For LiLaPbP2 (Pmmm), the biaxial strain in the (001) plane is sought at which the mean nearest-neighbour distance equals 2.697 Å within 0.001 Å. All runs use vdW-DF-cx in SIESTA 5.4.2. The data cover the settings -2.25, -1.5, -0.75 and 0 % and no others.

A first calculation at 0 % returns 2.707 Å.

The value so far is too high. Since stretching a crystal usually moves its atoms apart, the next setting is −0.75 %, on the side this points to. It gives 2.697 Å. The search is complete after two runs, since the result lies within the tolerance.